The search covered 8 sheets that contain bismuth, and the aim was an electron affinity of 4.51 eV, within 0.01 eV. The electron affinity was obtained for each candidate in turn with RPBE+D3 in VASP 6.6.1.

Values of the band gap, known for each candidate from earlier work, are given in the table below.

```
candidate                         form  band gap (eV)
LiBiCl4                   single layer          2.991
BiSbTe3                   single layer          0.805
Bi2Sb2Te3S3               single layer          0.741
BiSbTeSe2                     2 layers          0.685
Bi2Sb2Te3Se3              single layer          0.745
AgBiCl4                   single layer          2.029
Bi2Sb2Te3SeS2             single layer          0.699
Bi2Te3         turned 180°, Te over Te          0.902
```

For sheets that contain bismuth, earlier work had found that the electron affinity tended to be smaller when the band gap was larger. This served as a guide in choosing candidates. A first calculation, for Bi2Sb2Te3S3, gave an electron affinity of 4.58 eV. The result exceeded the target, and a candidate with a larger band gap was chosen, Bi2Te3 at 0.902 eV. This gave 4.31 eV. By a linear estimate through the last two results, the target lay at a band gap of about 0.783 eV. Of those not yet calculated, BiSbTe3, at 0.805 eV, came closest. It gave 4.29 eV. The result for BiSbTe3 moved away from the target, against the rule of thumb, so the band gap was not all that counted. The search went on. Since the result was too low, the search moved to Bi2Sb2Te3Se3, a crystal with a smaller band gap of 0.745 eV. Its value was 4.51 eV. The crystal examined last was accordingly the one being looked for.